Searching among crystals of space group P-6m2 for a given Young's modulus

The aim is to identify, among 14 crystals of space group P-6m2, one with a Young's modulus of 446.2 GPa within 20.0 GPa, and to this end the candidates are calculated one at a time with PET-OMAD-S in UPET.

Previous calculations supply the volume per atom of all candidates considered here, which are listed in the following table.

```
candidate,volume per atom (Å³)
In2Ag3Au3,17.785
Li7Mg,20.179
Cd3Pb3B2C2,19.110
Zr4AlCdC2,17.377
Mo2BAs,13.277
PtRu5,13.588
TaNb3C4,12.933
NiIr3,13.279
TaNb2CN2,10.866
Y5GaN6,15.964
ZrHf5,21.550
NbIr6Mo,14.395
TiWN2,9.749
Al4AsPS3,19.115
```

The choice of candidates is guided by earlier results for crystals of space group P-6m2, in which the Young's modulus is mostly lower where the volume per atom is larger. The first candidate is TaNb3C4, and its Young's modulus is calculated to be 208.3 GPa. With the value too low, the next choice is TiWN2, which has a smaller volume per atom of 9.749 Å³ and gives 507.1 GPa. A straight line through the last two results puts the target at a volume per atom of about 10.398 Å³. Among the remaining candidates, TaNb2CN2 comes nearest, with 10.866 Å³, and it gives 433.4 GPa. This crystal thus meets the target of 446.2 GPa, which concludes the search.